Target basal-plane lattice thermal conductivity at 300 K within a set of crystals that contain phosphorus

Which of 12 crystals that contain phosphorus has a basal-plane lattice thermal conductivity at 300 K of 46.20 W/(m K), within 0.70 W/(m K)? We calculate the basal-plane lattice thermal conductivity at 300 K for one candidate at a time, with r2SCAN in the unnamed plane-wave code. Known mean atomic masses of the candidates:

```
candidate,mean atomic mass (u)
GaIn6P7 (R3m),69.7
Al3Ga2InP6 (P3m1),43.4
Al2Ga4As3P3 (P3m1),54.2
Al3GaInP5 (R3m),42.0
Al5As3P2 (R3m),42.2
Al2In3P5 (R3m),55.3
AlP (P4_2/mnm),29.0
Al3In2As2P3 (R3m),55.3
Ga5As3P2 (R3m),63.5
Al2In3P5 (I-4m2),55.3
Ga3B2P5 (R3m),38.6
In5As3P2 (R3m),86.1
```

Earlier results for crystals that contain phosphorus show that those with a higher mean atomic mass mostly have a lower basal-plane lattice thermal conductivity at 300 K. This guides the choice.

Run 1, Al2In3P5 (R3m): 35.38 W/(m K). Below target. The next candidate, Ga3B2P5, has a lower mean atomic mass of 38.6 u and gives 37.04 W/(m K). The value falls short, so we choose a lower mean atomic mass. AlP, with 29.0 u, gives 45.72 W/(m K). That matches the target of 46.20 W/(m K), so this crystal is the one sought. The search ends after three runs.